Searching among films that contain indium for a chosen ionisation energy

Among 13 films that contain indium, we look for one with an ionisation energy of 5.762 eV, within 0.040 eV. The ionisation energy is calculated for one candidate at a time with r2SCAN+D4 in VASP 6.6.1. Before these calculations, each structure was relaxed with another method, PBEsol.

Earlier calculations already provide the band gap of each candidate, as listed below.

<table>
<tr><th>candidate</th><th>crystal structure</th><th>film</th><th>band gap (eV)</th></tr>
<tr><td>InS(001)</td><td>Pnnm</td><td>3.9 Å</td><td>1.8</td></tr>
<tr><td>CaIn2P2(11-20)</td><td>P6_3/mmc</td><td>4.0 Å</td><td>0.8</td></tr>
<tr><td>In2AsP(110)</td><td>–</td><td>9 Å, P at the surface</td><td>1.2</td></tr>
<tr><td>GaIn2SbAs2(11-20)</td><td>P3m1</td><td>8.6 Å</td><td>1.1</td></tr>
<tr><td>In4AsPN2(100)</td><td>–</td><td>8 Å, As at the surface</td><td>1.2</td></tr>
<tr><td>In2AsN(110)</td><td>–</td><td>9 Å, N at the surface</td><td>0.2</td></tr>
<tr><td>In2SbAs(110)</td><td>–</td><td>9 Å, Sb at the surface</td><td>0.9</td></tr>
<tr><td>GaInSb2(100)</td><td>Pmn2_1</td><td>8.9 Å</td><td>1.2</td></tr>
<tr><td>InAs(110)</td><td>–</td><td>9 Å, As at the surface</td><td>1.2</td></tr>
<tr><td>In2O3(0001)</td><td>R-3c</td><td>9.7 Å</td><td>2.0</td></tr>
<tr><td>GaIn2Sb3(100)</td><td>I-4m2</td><td>9.0 Å</td><td>0.7</td></tr>
<tr><td>In2PN(100)</td><td>–</td><td>8 Å, P at the surface</td><td>1.1</td></tr>
<tr><td>GaInN2(11-20)</td><td>P3m1</td><td>5.0 Å</td><td>0.9</td></tr>
</table>

In earlier results for films that contain indium, the band gap and the ionisation energy have mostly risen together, so that a larger band gap meant a higher ionisation energy. The search follows this trend.

The calculation for CaIn2P2(11-20), the first candidate, gives 4.235 eV. The result is below the target. Turning to a crystal with a larger band gap, we pick In2O3(0001) (2.0 eV) and get 6.777 eV. The last result lies above the target, which calls for a smaller band gap. The candidate In2AsP(110), at 1.2 eV, yields 5.337 eV. The last result lies below the target, which calls for a larger band gap. The candidate InS(001), at 1.8 eV, yields 5.737 eV. The calculation for InS(001) gives 5.737 eV, close enough to 5.762 eV, and the search ends after four runs.